### Choice of a crystal among crystals that contain oxygen by shear modulus

Which of 11 crystals that contain oxygen has a shear modulus of 52.4 GPa, within 5.0 GPa? The shear modulus is calculated with r2SCAN+D3(BJ) in the unnamed plane-wave code, one candidate at a time.

The volume per atom of each candidate is known from earlier calculations and is listed below.

```
candidate,structure,volume per atom (Å³)
Mg2TiSiO6,R3,9.36
BaSrZn2S2O2,Amm2,18.24
TiO2,rutile,10.32
Y2O3,Ia-3,14.82
GaInCu2O4,P-3m1,12.14
PH2C8OF3,P-1,11.79
NaNbO3,R-3,12.59
TiSiO4,Cmmm,9.02
TeCO,R3m,27.46
LaYI2O2,Imma,25.18
Mg2HfSiO6,R3,9.83
```

Earlier results for crystals that contain oxygen show that those with a larger volume per atom mostly have a lower shear modulus. This guides the choice among the candidates. Starting with TeCO, the result is 4.1 GPa. The result is too low. A crystal with a smaller volume per atom follows, BaSrZn2S2O2 at 18.24 Å³, and gives 42.6 GPa. The last two results, joined by a straight line, call for a volume per atom near 15.89 Å³. Among those left, Y2O3 (14.82 Å³) is closest. It gives 66.3 GPa. No untried candidate has a volume per atom between 14.82 Å³ and 18.24 Å³, the range in which the results and the search rule place the wanted crystal. The search therefore stops without a find. Of the crystals computed, BaSrZn2S2O2 came closest, at 42.6 GPa.